This search looks for the biaxial strain in the (001) plane at which the volume per atom of Ti3Al4W9 (C2) comes to 15.924 Å³, within 0.030 Å³, using MACE-MPA-0 in MACE 0.3.16. For this question, the workflow performs runs at -0.8, 0, +0.8 and +1.6 % and at no intermediate setting.

The first run, at −0.8 %, gives 15.414 Å³. Because stretching a crystal usually gives it more volume, a result that is too low points to +0.8 % as the next setting. That run gives 15.763 Å³. A straight line through the two latest results meets the target near +1.54 %, so the next run uses +1.6 % and returns 15.937 Å³. After three runs, the setting +1.6 % gives 15.937 Å³ and so meets the target.